Among 12 crystals of space group Cm, one with an effective hole mass of 0.52 mₑ is sought. The tolerance is 0.07 mₑ. Calculations run one by one with CP2K and LDA. The structures used here come from an earlier relaxation with PBEsol.

Earlier calculations give the band gap of each candidate. The table lists these values.

```
candidate     band gap (eV)
Al5InAs3P3             1.25
Ga3InAsP3              0.76
Al2Ga3InN6             1.79
Al5In2SbAsP5           0.84
YSc2Al3N6              0.83
LaSc5GaN7              0.32
Sc2Al3BN6              2.81
YSc2In3N6              1.35
Sc2Zn2GaInO8           1.71
Al2GaN3                3.40
Al2Ga3Sb4As            0.37
LaYSc2O6               3.19
```

Among crystals of space group Cm, a larger band gap mostly goes with a larger effective hole mass. This rule comes from earlier results. It is used to pick the next candidate. The first candidate is Sc2Al3BN6. Its effective hole mass comes out as 3.95 mₑ. The value is too high. The search moves to a smaller band gap. For Al2Ga3Sb4As, with 0.37 eV, the result is 0.07 mₑ. The last two results, joined by a straight line, suggest a band gap of about 0.65 eV. Among those left, Ga3InAsP3 (0.76 eV) is closest, and it gives 0.13 mₑ. The value is too low. The search moves to a larger band gap. For Al5InAs3P3, with 1.25 eV, the result is 0.24 mₑ. This is below the target. The next candidate should have a larger band gap. The choice is YSc2In3N6 (1.35 eV), which gives 0.56 mₑ. This crystal is the one that was looked for.